The search concerns 10 single layers. The aim is to find one with an in-plane Young's modulus of 268.7 N/m ± 4.0 N/m, calculating the candidates one at a time with PET-OMat-S in UPET. For each candidate, the mean nearest-neighbour distance is already available from previous calculations.

| candidate | mean nearest-neighbour distance (Å) |
|---|---|
| PtO2 | 2.05 |
| AlGa5Se3S3 | 2.41 |
| HfTe2 | 2.90 |
| GaHgSeS | 2.51 |
| BN | 1.45 |
| GeBTe | 2.16 |
| CdCl2 | 2.68 |
| ZnCl2 | 2.49 |
| AsTeCl | 2.76 |
| Bi | 3.05 |

The choice is guided by earlier results for single layers. In these, a larger mean nearest-neighbour distance mostly accompanies a lower in-plane Young's modulus.

Starting with CdCl2, the result is 23.9 N/m.

To raise the value, a candidate with a smaller mean nearest-neighbour distance is taken: BN, at 1.45 Å. The result is 270.9 N/m.

The target was 268.7 N/m. This crystal meets it within the tolerance, so the search stops here.